### Searching crystals of 5 elements for a given effective hole mass

The question here is which of 12 crystals of 5 elements has an effective hole mass of 1.779 mₑ, within 0.060 mₑ. We calculate the effective hole mass one candidate at a time with PBEsol in VASP 6.6.1.

Here is the band gap for each candidate, known from earlier calculations:

| candidate | structure | band gap (eV) |
|---|---|---|
| HfSiGe2N4O2 | P1 | 3.062 |
| KNaHf4Bi2O12 | Pmm2 | 3.398 |
| AlGa3In2As5P | Cm | 0.358 |
| YSc3AlInN6 | Cm | 0.796 |
| LaScAlBiO6 | P4_2/m | 2.220 |
| Rb2SrSnIBr5 | Pmmm | 1.117 |
| AlGa4InAs3P3 | P1 | 0.871 |
| KBe2BBr2O3 | R32 | 4.769 |
| Pd3PtTe2Se2S4 | P1 | 0.777 |
| La2Y2ScAl3O12 | P-4 | 3.485 |
| Mg3Zn2Cd5Se4S6 | P1 | 1.231 |
| Sc4Al3GaIn2N10 | Cm | 0.857 |

Earlier results for crystals of 5 elements show that those with a larger band gap mostly have a larger effective hole mass, and we use this to guide the choice.

We start with AlGa4InAs3P3, and its effective hole mass comes out as 0.144 mₑ. With the value below the target, KNaHf4Bi2O12 is tried next for its larger band gap of 3.398 eV. The result is 1.753 mₑ. This is the one, so we stop the search here.